## Selecting among films with (111) faces that contain chlorine by minimum direct gap

Which of 8 films with (111) faces that contain chlorine reaches a minimum direct gap of 3.31 eV, within 0.20 eV? Candidates are calculated one after another with r2SCAN in VASP. For each candidate, the mean nearest-neighbour distance is available from earlier calculations. The values are as follows.

```
candidate	crystal structure	film	mean nearest-neighbour distance (Å)
Cs2SnCl6(111)	Fm-3m	6.0 Å	2.7105
BaCl2(111)	fluorite	16.7 Å	3.1635
Rb2TeCl6(111)	Fm-3m	6.1 Å	2.7432
Si3Cl(111)	–	9 Å, H-capped, Cl at the surface	2.2059
Rb2SnCl6(111)	Fm-3m	5.8 Å	2.6641
Rb2PdCl6(111)	Fm-3m	22.8 Å	2.5859
Cs2TeCl6(111)	Fm-3m	12.0 Å	2.8009
CaCl2(111)	fluorite	3.8 Å	2.9431
```

Earlier results for films with (111) faces that contain chlorine mostly pair a larger mean nearest-neighbour distance with a larger minimum direct gap. The next candidate is chosen on that basis.

CaCl2(111) is calculated first and gives 5.85 eV.

To bring the value down, Rb2PdCl6(111) (mean nearest-neighbour distance 2.5859 Å, so smaller) is tried: 1.52 eV.

A straight line through the last two results puts the target at a mean nearest-neighbour distance of about 2.7336 Å. Closest among those left is Rb2TeCl6(111) (2.7432 Å), which gives 3.20 eV.

With this result inside the tolerance, this crystal is the answer. The search ends.